We want to find, among 11 point defects in crystals that contain selenium, one whose change in volume per atom is -2.17 % to within 0.20 %. Each candidate is calculated in turn with rVV10 in the unnamed code. The table below collects the distance to the site's neighbours for every candidate, taken from earlier calculations.

| candidate | crystal structure | defect | mean distance to neighbours (Å) |
|---|---|---|---|
| TiSe5 | Cmcm | 5% Bi | 2.9354 |
| TiMo3Te2Se6 | Imm2 | As-doped, cell of 24 atoms | 2.5634 |
| Bi3Se4 | R-3m | I-doped, cell of 28 atoms | 3.3274 |
| Hf3WSe8 | Pmm2 | Bi-doped, cell of 24 atoms | 3.2341 |
| HfIn2Se3 | P2_1/m | Zn-doped, cell of 24 atoms | 3.1581 |
| InSe | R3m | 12.5% Al | 2.5446 |
| MoTeSe | P-6m2 | Sb-doped, cell of 24 atoms | 2.8100 |
| TaSe2 | R3m | As-doped, cell of 24 atoms | 2.6094 |
| Ge2SeS | Pm | 12.5% As | 2.5828 |
| ZrSe3 | P2_1/m | 16.7% Bi | 3.1106 |
| NbWSe4 | P-6m2 | Ta-doped, cell of 24 atoms | 2.6127 |

Since earlier results for point defects in crystals that contain selenium show that those with a larger distance to the site's neighbours mostly have a larger change in volume per atom, we let the distance to the site's neighbours guide which candidate comes next. A first calculation for As-doped TiMo3Te2Se6 gives a change in volume per atom of -0.30 %. The target lies below this value. The next crystal should have a smaller distance to the site's neighbours, and InSe with 12.5% Al, at 2.5446 Å, is chosen. Its result is -2.13 %. This crystal therefore fulfils the search, which ends after two runs.